GdCoAgB2 (I-4m2): locating the pressure that yields a chosen mean nearest-neighbour distance

Using PET-OMat-S in UPET, runs on GdCoAgB2 (I-4m2) are made at several values of pressure until the mean nearest-neighbour distance comes to 2.156 Å, within 0.003 Å. It should be recorded that runs were possible at 0, 4, 8, 12 and 16 GPa and at no other settings.

The first run, at 0 GPa, gave 2.198 Å. Since the value so far is too high and pressure usually brings the atoms closer together, the search continued with 8 GPa. This run gave 2.168 Å.

According to a linear estimate based on the last two runs, the target lies at about 11.2 GPa. The nearest possible setting is 12 GPa, and it gave 2.155 Å. This result falls within the accepted tolerance around the target of 2.156 Å. No further setting was tested.